Which of 12 crystals of space group Pm has a formation energy of -0.77 eV/atom, within 0.07 eV/atom? Candidates are calculated one by one, using PBEsol in VASP 6.6.1. The mean nearest-neighbour distance of each candidate is known from earlier calculations and is listed below.

\begin{tabular}{lr}
\hline
candidate & mean nearest-neighbour distance (Å) \\
\hline
Hg3Pt3Sn2 & 2.718 \\
Sc2AlIn3N6 & 2.208 \\
TiSi2SnO8 & 1.845 \\
BaSrTe2O6 & 2.043 \\
Nb2W2Si7Ge & 2.629 \\
Li2H2SO & 1.422 \\
Nb2WCN2 & 2.074 \\
In3Sn4SbSe10 & 2.757 \\
Ga2Sb2AsP3 & 2.410 \\
ZrTaPd2Si4 & 2.510 \\
Al3GaInAs5 & 2.466 \\
Al2GaInN4 & 1.927 \\
\hline
\end{tabular}

Earlier results for crystals of space group Pm show that those with a larger mean nearest-neighbour distance mostly have a higher formation energy. This guides the choice of candidates.

We began with In3Sn4SbSe10, which gives -0.39 eV/atom.

The value exceeds the target. We therefore moved to ZrTaPd2Si4, whose mean nearest-neighbour distance is smaller at 2.510 Å, and obtained -0.48 eV/atom.

From the last two results, a linear estimate puts the target at a mean nearest-neighbour distance of roughly 1.714 Å. Among those left, TiSi2SnO8 is nearest with 1.845 Å. It yielded -2.54 eV/atom.

The last two results, joined by a straight line, point to a mean nearest-neighbour distance of about 2.416 Å. Ga2Sb2AsP3, with 2.410 Å, is the closest remaining candidate and gives 0.01 eV/atom.

The straight line through the two latest results meets the target at a mean nearest-neighbour distance of about 2.237 Å. Among the remaining crystals Sc2AlIn3N6, with 2.208 Å, is closest, and its result is -0.76 eV/atom.

That identifies the crystal sought. The search is complete after five runs.